I have 13 crystals that contain yttrium to choose from and want one with a maximum zone-centre phonon frequency without LO shift of 396 cm⁻¹, within 20 cm⁻¹. The maximum zone-centre phonon frequency without LO shift is calculated with MACE-MPA-0 in MACE, candidate by candidate.

The mean atomic mass of each candidate is already known and is listed below.

```
candidate,structure,mean atomic mass (u)
Na2YAgBr6,Fm-3m,72
SmYAu2Bi4,P4mm,184
Y2TiMnO6,P4/mmm,38
Y3Ta2Al3O14,C2,42
YSc3Ga3In2Sb9,P31m,98
YVNi2Sn2,R3m,82
Y2MnNiO6,P-6m2,39
CeLu2YO6,R32,67
YScAlN3,P3m1,34
YInO3,R32,50
YGa2InO6,R3,44
Y2MgGeO6,P4/mmm,37
YAlN2,P4/mmm,36
```

I choose the next candidate using a trend from earlier results: in crystals that contain yttrium, a higher mean atomic mass mostly comes with a lower maximum zone-centre phonon frequency without LO shift.

The first candidate is Na2YAgBr6. Its maximum zone-centre phonon frequency without LO shift comes out as 185 cm⁻¹. The result lies below the target. Next I take Y2MgGeO6, with a lower mean atomic mass of 37 u, and obtain 805 cm⁻¹. A straight line through the last two results puts the target at a mean atomic mass of about 60 u. Of the crystals left, CeLu2YO6 comes nearest, with 67 u, and it gives 610 cm⁻¹. The search ends without a match. The rule that guided it, together with the results so far, places the wanted mean atomic mass between 67 u and 72 u, and I have no untried candidate in that interval. Of the crystals I computed, Na2YAgBr6 came closest at 185 cm⁻¹.